Matching a wanted formation energy among crystals that contain scandium

Among 13 crystals that contain scandium, we look for one whose formation energy is -0.989 eV/atom, give or take 0.100 eV/atom, using r2SCAN in VASP to calculate one candidate after another.

The following table lists the mean nearest-neighbour distance of the candidates, known from earlier calculations.

```
candidate              mean nearest-neighbour distance (Å)
ScCuS2 (P-4m2)                                      2.3583
La3Sc2TiO9 (Cmmm)                                   2.1147
ScRu2 (P6_3/mmc)                                    2.6726
ScAgSn (half-Heusler)                               2.8084
LaLuYScO6 (R3)                                      2.1764
LaScB2Te6 (R-3)                                     2.3496
ScAl2GaSe6 (R3)                                     2.5452
K2ScAuCl6 (Fm-3m)                                   2.7358
LaScCu2Te2O2 (P4mm)                                 2.4272
KScTi2O6 (Fm-3m)                                    2.0829
ScZn2PN4 (I-4)                                      1.8080
MgScAu6 (P-6m2)                                     2.9003
Sc6FeTe2 (P-62m)                                    2.8174
```

Among crystals that contain scandium, a larger mean nearest-neighbour distance has mostly gone with a higher formation energy in earlier results, and the search uses this to pick candidates.

We begin with LaScCu2Te2O2. Its formation energy comes out as -1.944 eV/atom. Since the result is too low, the search turns to ScRu2, whose mean nearest-neighbour distance is larger at 2.6726 Å. Its result is -0.418 eV/atom. The last two results, taken along a straight line, suggest a mean nearest-neighbour distance of about 2.5808 Å. Among the remaining candidates, ScAl2GaSe6 with 2.5452 Å lies closest. Its result is -1.030 eV/atom. That is close enough to the target to end the search, after three runs, with this crystal.